Searching cadmium-doped crystals for a wanted maximum gap near the Fermi level

Question: which of the 17 cadmium-doped crystals reaches a maximum gap near the Fermi level of 5.189 eV, within 0.200 eV? It is answered by calculating one candidate at a time with r2SCAN in VASP 6.6.1.

Given data: the distance to the site's neighbours of every candidate, taken from earlier calculations.

```
candidate	crystal structure	defect	mean distance to neighbours (Å)
HfZn2SnO6	R3	Cd-doped, cell of 40 atoms	2.1623
InAlSb2	R3m	Cd-doped, cell of 28 atoms	2.8141
Ba2AlSbO6	Fm-3m	Cd-doped, cell of 40 atoms	2.1592
InGeSbTe4	–	Cd-doped, sheet, cell of 28 atoms	3.0834
Ba2AgSb	Heusler	Cd-doped, cell of 32 atoms	3.6818
Ga6SbAs5	P31m	Cd-doped, cell of 36 atoms	2.6025
Ga2InP3	P3m1	Cd-doped, cell of 24 atoms	2.5290
AlN	zinc blende	Cd-doped, cell of 54 atoms	2.1532
NaBiF4	R-3m	Cd-doped, cell of 24 atoms	2.3796
MgZn2Se3	P3m1	Cd-doped, cell of 24 atoms	2.6311
NbAu3Te4	P-43m	Cd-doped, cell of 32 atoms	2.7988
AlF3	R-3c	Cd-doped, cell of 32 atoms	2.0961
AlGa2SbAs2	P3m1	Cd-doped, cell of 24 atoms	2.6412
LaAlO3	R-3c	Cd-doped, cell of 40 atoms	2.6912
GaInAs2	P-4m2	Cd-doped, cell of 32 atoms	2.6280
SiC	zinc blende	Cd-doped, cell of 54 atoms	2.1613
AlAgS2	I-42d	Cd-doped, cell of 32 atoms	2.5087
```

For cadmium-doped crystals, earlier results suggest that a larger distance to the site's neighbours mostly comes with a smaller maximum gap near the Fermi level. The candidates are picked with this in mind.

Candidate one, Cd-doped NbAu3Te4, has a maximum gap near the Fermi level of 0.554 eV. The result lies below the target, so Cd-doped AlF3, whose distance to the site's neighbours is smaller at 2.0961 Å, is tried. It gives 7.597 eV. Next comes Cd-doped NaBiF4, whose distance to the site's neighbours of 2.3796 Å is nearest to 2.3364 Å, where a straight line through the last two results reaches the target. It gives 5.137 eV. Since this result meets the target within the tolerance, this crystal is the answer.